### Finding the thickness of a film with (100) faces that gives GaAg2BS4 (I-4) a set ionisation energy

At which thickness of a film with (100) faces does the ionisation energy of GaAg2BS4 (I-4) come to 5.43 eV, within 0.01 eV? We find out with PBEsol in the unnamed plane-wave code. Our data set gives results at 5.5, 8.2, 11 and 13.7 Å only.

The search starts at 13.7 Å, with a result of 5.71 eV. The first run used a setting at one end of the range and gave a value that is too high. Only settings on one side remain. The next run therefore uses 8.2 Å, which gives 5.66 eV. We are closer but not there. So we continue to 5.5 Å and get 5.43 eV. The result is within the tolerance, so no further run is needed.